Suppose a shear modulus of 160.1 GPa is required, within 6.0 GPa. Which of 12 crystals of space group R-3m provides it? We calculate candidates one at a time, using UPET 0.3.1 with PET-OMat-S. The mean nearest-neighbour distance of each candidate is known from earlier calculations and is listed in the table below.

| candidate | mean nearest-neighbour distance (Å) |
|---|---|
| NiRu3Si8 | 2.418 |
| Al3GaH12 | 1.731 |
| SnPbSe2 | 3.052 |
| AlGaPt | 2.561 |
| CaPbTe2 | 3.233 |
| Zr2V3Zn | 2.700 |
| LaMg2Co9 | 2.515 |
| Zr2Nb2CrC5 | 2.239 |
| TaNbC2 | 2.237 |
| Al2Cu3Ag3 | 2.606 |
| InCuTe2 | 2.871 |
| Ru3Sn2 | 2.736 |

To guide the choice, we use a trend from earlier results for crystals of space group R-3m: those with a larger mean nearest-neighbour distance mostly have a lower shear modulus.

To start, we take TaNbC2, which gives 171.5 GPa. To bring the value down, Zr2Nb2CrC5 is calculated (mean nearest-neighbour distance 2.239 Å, larger): 163.8 GPa. With this crystal the search ends after two runs.